The question now is which of 8 crystals with the cubic perovskite structure has a transverse speed of sound of 2.9 km/s, to within 0.1 km/s. I calculate the transverse speed of sound with PBE in VASP 6.6.1, one candidate at a time. Earlier calculations give me the mean nearest-neighbour distance for each candidate, as follows.

| candidate | mean nearest-neighbour distance (Å) |
|---|---|
| AlInO3 | 2.01 |
| CsMnF3 | 2.37 |
| NaMnF3 | 2.27 |
| RbMnF3 | 2.33 |
| KCdCl3 | 2.85 |
| CsCaCl3 | 2.96 |
| CsHgCl3 | 2.92 |
| TlHgCl3 | 2.89 |

For crystals with the cubic perovskite structure, I know from earlier results that the transverse speed of sound mostly falls as the mean nearest-neighbour distance rises. Where I need a lower transverse speed of sound, I pick a candidate whose mean nearest-neighbour distance is larger. My first choice is KCdCl3, with a result of 2.1 km/s. The result is too low. The next candidate should have a smaller mean nearest-neighbour distance, so I take CsMnF3, with 2.37 Å, and obtain 2.4 km/s. That is too low, so I turn to a crystal with a smaller mean nearest-neighbour distance: AlInO3, at 2.01 Å. It gives 3.6 km/s. Drawing a straight line through the two latest points, I expect the target at a mean nearest-neighbour distance of about 2.22 Å. I take NaMnF3, at 2.27 Å, the nearest one left, and obtain 2.7 km/s. I was aiming for 2.9 km/s. By the guiding rule and what I have computed, the mean nearest-neighbour distance of the crystal I am after should lie between 2.01 Å and 2.27 Å. None of the remaining candidates sits in that interval, so I end the search. The closest was NaMnF3, at 2.7 km/s.